**A target Debye temperature among crystals that contain calcium**

The candidates are 15 crystals that contain calcium. The goal is a Debye temperature of 487.0 K, within 20.0 K. Each candidate is calculated separately with PBE in the unnamed code. Earlier calculations give the mean nearest-neighbour distance for every candidate. They are listed below.

| candidate | mean nearest-neighbour distance (Å) |
|---|---|
| CaLaBi2O6 (Fm-3m) | 2.3836 |
| SrCaZr2O6 (Cmmm) | 2.1916 |
| Ca2Be4As3P (Cm) | 2.4097 |
| CaBe2AsP (C2/m) | 2.3896 |
| CaNbO3 (cubic perovskite) | 2.1773 |
| Ca2Al7GaO14 (P1) | 1.8161 |
| CaZrSi2 (Amm2) | 2.6450 |
| CaMg2AsN (C2/m) | 2.2550 |
| CaLaAl2O6 (Fm-3m) | 2.0493 |
| Cs5Ca2As3 (I4/mmm) | 3.5038 |
| CaMgGe (half-Heusler) | 2.9415 |
| CaLa2CdAg4 (P4/mmm) | 3.1911 |
| CaHfAl2O6 (P4/mmm) | 1.9812 |
| SrCaTi2O6 (Pmm2) | 2.0125 |
| Ca2TiSnO6 (Pmm2) | 2.0208 |

In earlier results for crystals that contain calcium, the mean nearest-neighbour distance and the Debye temperature mostly move in opposite directions. Candidates with a larger mean nearest-neighbour distance are therefore expected to have a lower Debye temperature. This guides the choice.

The first calculation is for CaLaAl2O6. The Debye temperature is 652.0 K. The result lies above the target. The search moves to a larger mean nearest-neighbour distance. The next candidate is CaZrSi2, with 2.6450 Å. It yields 482.1 K. This crystal is the one that was looked for. The search ends here.